I went looking among 14 crystals that contain germanium for one with a Debye temperature of 356.6 K (tolerance 10.0 K), running UPET with PET-OMAD-S on one candidate after another.

I already had the volume per atom of every candidate from previous calculations, listed below.

| candidate | volume per atom (Å³) |
|---|---|
| NbGe2 (Cmcm) | 16.234 |
| TiNbSi2Ge2 (F222) | 14.912 |
| Mg2Ge (antifluorite) | 21.427 |
| Si8GeC (Imm2) | 17.954 |
| GeSnPb2 (P-4m2) | 34.801 |
| WGeO5 (Amm2) | 12.419 |
| HfNbSiGe (Pmm2) | 16.955 |
| GeSn (P3m1) | 28.704 |
| GeSe (rock salt) | 21.498 |
| V2Si3Ge (Amm2) | 12.931 |
| Si3Ge5Sn2 (R3m) | 23.987 |
| Hf2Ni2GeSn (P-4m2) | 17.310 |
| Si3Ge11 (R3m) | 22.082 |
| SiGe3Sn2 (Imm2) | 26.012 |

For crystals that contain germanium, previous results suggest that a larger volume per atom tends to mean a lower Debye temperature, and I picked candidates accordingly.

1. I started with GeSnPb2, whose Debye temperature came out at 143.4 K.
2. As the last result was too low, the search moved to a smaller volume per atom and took Si3Ge5Sn2 (23.987 Å³), giving 292.1 K.
3. Joining the last two results with a straight line, I expected the target at a volume per atom of roughly 19.296 Å³. So I took Si8GeC (17.954 Å³) and got 564.0 K.
4. The last two points, on a straight line, suggest a volume per atom of about 22.556 Å³. Among those left, Si3Ge11 is nearest with 22.082 Å³. It came out at 351.3 K.

So this is the crystal I was looking for, and I stopped after four runs.